Searching among crystals of space group R-3 for a wanted maximum zone-centre phonon frequency without LO shift

Target: a maximum zone-centre phonon frequency without LO shift of 430 cm⁻¹, with a tolerance of 30 cm⁻¹. Candidates: 10 crystals of space group R-3. Each is calculated in turn with PET-OMat-S in UPET.

We start from the mean nearest-neighbour distance of each candidate, known from earlier calculations:

| candidate | mean nearest-neighbour distance (Å) |
|---|---|
| La2AlRuO6 | 2.031 |
| CdHgC2S6 | 1.923 |
| La2MnCoO6 | 2.044 |
| CaPtB2O6 | 1.551 |
| TaAl10Cu | 2.749 |
| CaLi3MnP3 | 2.381 |
| Li2IrOsO6 | 1.926 |
| Cu5AgSn6 | 2.642 |
| LiCuPO4 | 1.667 |
| Sr2LaFeO6 | 2.087 |

For crystals of space group R-3, earlier results show that the maximum zone-centre phonon frequency without LO shift is mostly lower where the mean nearest-neighbour distance is larger. We let this guide the search.

First up is TaAl10Cu, which gives 357 cm⁻¹. That's too low, so next is a crystal with a smaller mean nearest-neighbour distance: Cu5AgSn6, at 2.642 Å. It gives 203 cm⁻¹. This step, to Cu5AgSn6, went against the expected trend and away from the target. So the mean nearest-neighbour distance is only part of the picture, and the search continues. Because the result is too low, CaLi3MnP3 is calculated next. Its mean nearest-neighbour distance of 2.381 Å is smaller, and it yields 418 cm⁻¹. This crystal meets the target, and the search ends after three runs.